The question is at which biaxial strain in the (11-20) plane the minimum direct gap of Ge3N4 (P6_3/m) reaches 2.36 eV, within 0.02 eV. We answer it with r2SCAN calculations in VASP. In this protocol, the allowed settings are fixed to 0, +1, +2 and +3 %. Intermediate settings cannot be run.

At 0 %, the first calculation gives 2.61 eV. Because the opening run was made at an extreme setting and already gave a value that is too high, the search can only move in one direction. We continue with +1 %, which yields 2.49 eV. A straight line through the two latest points gives about +2.1 %. We run the nearest available setting, +2 %, and get 2.36 eV. The result is within the tolerance, which completes the search. In total we made three runs.